### Progress on finding the share of Pd replaced by Pt that gives Pd (fcc) the wanted density

For Pd (fcc) we set out to find the share of Pd replaced by Pt at which its density reaches 14.29 g/cm³, within 0.50 g/cm³, by calculation with EAM in LAMMPS 22 Jul 2025. Our runs are restricted to 0, 25, 50, 75 and 100 %, which means any answer must come from among these points.

At 75 %, the first calculation returned 19.26 g/cm³. The result lay too high. To learn which way to move, we ran a second calculation at 100 %, giving 21.51 g/cm³. The last two runs, joined by a straight line, point to about 20 %. At 25 %, the nearest setting we could use, the calculation gave 14.60 g/cm³. The target of 14.29 g/cm³ is therefore met at 25 %, where the value is 14.60 g/cm³, and three runs were needed to get there.